Band gap as a selection criterion for crystals that contain scandium

The task is to find, among 14 crystals that contain scandium, one with a band gap of 2.4 eV to within 0.1 eV. Candidates are calculated one by one with PBEsol in Quantum ESPRESSO 7.5.

Each candidate's mean atomic mass, known beforehand, is given in the table below.

\begin{tabular}{lrr}
\hline
candidate & structure & mean atomic mass (u) \\
\hline
YSc2Ga2N5 & R-3m & 38.8 \\
YSc3Si6N8O6 & Cm & 25.0 \\
Sc2In & P6\_3/mmc & 68.2 \\
ScInCo6N2 & P4/mmm & 54.1 \\
ScAgSO & P3m1 & 50.2 \\
Sc4InBN6 & Cm & 32.5 \\
Sc2GeS4 & I-4m2 & 41.5 \\
ScAl2GaN4 & I-4 & 28.1 \\
ScNbO4 & P-4m2 & 33.6 \\
YSc2AlN4 & P2/m & 32.7 \\
ScPb3B3 & R3m & 99.9 \\
YScAlInN4 & Pm & 41.5 \\
ScAlIn4As6 & P3m1 & 81.7 \\
Sc2AlGaN4 & Imm2 & 30.3 \\
\hline
\end{tabular}

The choice is guided by earlier results for crystals that contain scandium, in which a higher mean atomic mass is mostly accompanied by a smaller band gap.

Starting with Sc4InBN6, one obtains 1.2 eV.

The value lies below the target, so YSc3Si6N8O6, whose mean atomic mass of 25.0 u is lower, is calculated next, giving 2.5 eV.

As the value meets the target of 2.4 eV within the tolerance, the search ends with this crystal.